# Finding the strain along [110] under uniaxial stress that sets the density of Ba4Sb2O (I4/mmm)

The aim is to find the strain along [110] under uniaxial stress at which Ba4Sb2O (I4/mmm) has a density of 5.22 g/cm³ within 0.01 g/cm³, using r2SCAN calculations in VASP. Runs are available only at -3, -1.5, 0, +1.5 and +3 %.

The search starts at -1.5 %, where the value is 5.30 g/cm³.

Because stretching a crystal usually lowers its density, a value that is too high calls for a move toward +1.5 %. That run gives 5.22 g/cm³.

The search is complete after two runs, since this value is within the tolerance.